Among 13 crystals of space group Imm2, the aim was to find one with a density of 3.29 g/cm³ within 0.20 g/cm³. The density was calculated for one candidate at a time with r2SCAN+D3(BJ) in VASP 6.6.1. For all candidates, the mean atomic mass had been determined previously. The values are listed below.

```json
[
  {"candidate": "WMo3S8", "mean atomic mass (u)": 60.68},
  {"candidate": "WMo3Se2S6", "mean atomic mass (u)": 68.50},
  {"candidate": "ScB3N4", "mean atomic mass (u)": 16.68},
  {"candidate": "GaB3As2N2", "mean atomic mass (u)": 35.00},
  {"candidate": "Ag2Bi2SO3", "mean atomic mass (u)": 89.22},
  {"candidate": "VWMo2S8", "mean atomic mass (u)": 56.93},
  {"candidate": "In3SbAsP", "mean atomic mass (u)": 95.35},
  {"candidate": "WSeS", "mean atomic mass (u)": 98.29},
  {"candidate": "Mo2TeSe3", "mean atomic mass (u)": 92.74},
  {"candidate": "Ga3SbAsP", "mean atomic mass (u)": 72.80},
  {"candidate": "WMo3Se8", "mean atomic mass (u)": 91.95},
  {"candidate": "SiC", "mean atomic mass (u)": 20.05},
  {"candidate": "As4TeSeS4", "mean atomic mass (u)": 63.45}
]
```

For crystals of space group Imm2, previous results indicated that a higher mean atomic mass was mostly accompanied by a higher density. This trend was used to choose the next candidate.

For VWMo2S8, the first crystal calculated, the result was 5.35 g/cm³.

The result was too high, so a crystal with a lower mean atomic mass was chosen next: SiC, with a mean atomic mass of 20.05 u. It gave 3.18 g/cm³.

This matched the target of 3.29 g/cm³ within the tolerance, so this crystal was the one being looked for.